The density of NbSi2C3 (P3m1) and the biaxial strain in the (11-20) plane needed to reach a given value

Using PET-OMat-S in UPET, we search for the biaxial strain in the (11-20) plane at which the density of NbSi2C3 (P3m1) equals 4.555 g/cm³ to within 0.010 g/cm³. In answering this, we are restricted to the settings at which a run can be made, namely -3.6, -2.4, -1.2 and 0 %.

We begin at 0 %, where the calculation yields 4.340 g/cm³.

To correct a value that is too low, we use the fact that stretching a crystal usually lowers its density. It points to −2.4 % as the next setting, for which we find 4.487 g/cm³.

Fitting a straight line to the last two points, we expect the target at about −3.5 %, so the next run is at −3.6 %, the nearest available setting. It yields 4.558 g/cm³.

That falls within the tolerance, so no further runs are needed, and the search is complete after three runs.